## Finding a wanted effective hole mass among crystals that contain bromine

The search covers 11 crystals that contain bromine, with the goal of an effective hole mass of 1.636 mₑ to within 0.050 mₑ. Candidates are calculated one by one with PW91 as implemented in GPAW. Before these calculations, the structures had been relaxed with PBE.

The following table summarizes the band gap of the candidates, as obtained in earlier calculations.

| candidate | structure | band gap (eV) |
|---|---|---|
| MgPb2Br6 | P-3m1 | 2.66 |
| ScAlBr6 | R-3 | 1.97 |
| CuAgBr2 | P3m1 | 0.39 |
| Cu3AgBr4 | P-43m | 0.40 |
| ScAlBr2Cl4 | P-1 | 1.96 |
| CuAg3Br4 | P-43m | 0.54 |
| Na4BrCl3 | I4/mmm | 4.73 |
| ScAlBr4Cl2 | P-1 | 2.03 |
| LiAg3Br2Cl2 | P4mm | 0.83 |
| Cu3I2Br | Imm2 | 0.55 |
| ScAlBr5Cl | P1 | 1.99 |

For crystals that contain bromine, earlier results show a general trend: where the band gap is larger, the effective hole mass is mostly larger. This trend guides the choice. The first candidate is ScAlBr6, whose effective hole mass comes out as 0.600 mₑ. The value falls short of the target. The next choice is Na4BrCl3, which has a larger band gap of 4.73 eV, and the calculation gives 1.786 mₑ. This is too high, so the next candidate should have a smaller band gap: MgPb2Br6, with 2.66 eV. It gives 1.665 mₑ. Since this result is within the tolerance of the target value, the search among the candidates is complete.